We screen 10 crystals that contain iodine for a minimum direct gap of 5.3 eV, within 0.2 eV, calculating one candidate after another with HSE06 in PySCF 2.15.1. Before the calculations, each structure was relaxed with PBEsol.

The candidates, with their known mean atomic mass:

```json
[
  {"candidate": "Ag2PbAsI (P3m1)", "mean atomic mass (u)": 125.0},
  {"candidate": "Cd2PI (P3m1)", "mean atomic mass (u)": 95.7},
  {"candidate": "AuI (zinc blende)", "mean atomic mass (u)": 161.9},
  {"candidate": "K2IBr (P4/mmm)", "mean atomic mass (u)": 71.2},
  {"candidate": "LiI (NiAs type)", "mean atomic mass (u)": 66.9},
  {"candidate": "RbIBr2 (P4/mmm)", "mean atomic mass (u)": 93.0},
  {"candidate": "La2I3Br3 (P-6)", "mean atomic mass (u)": 112.3},
  {"candidate": "Ag2ICl (P3m1)", "mean atomic mass (u)": 94.5},
  {"candidate": "LiI (CsCl type)", "mean atomic mass (u)": 66.9},
  {"candidate": "TaCu3As2I2 (Cmm2)", "mean atomic mass (u)": 96.9}
]
```

Among crystals that contain iodine, a higher mean atomic mass has mostly gone with a smaller minimum direct gap in earlier results. The search uses this as a guide.

1. The search begins with Cd2PI, at 0.8 eV.
2. To raise the result, LiI (NiAs type) is chosen for its lower mean atomic mass of 66.9 u. It gives 5.3 eV.

The result meets the target of 5.3 eV within tolerance, and the search ends with this crystal after two runs.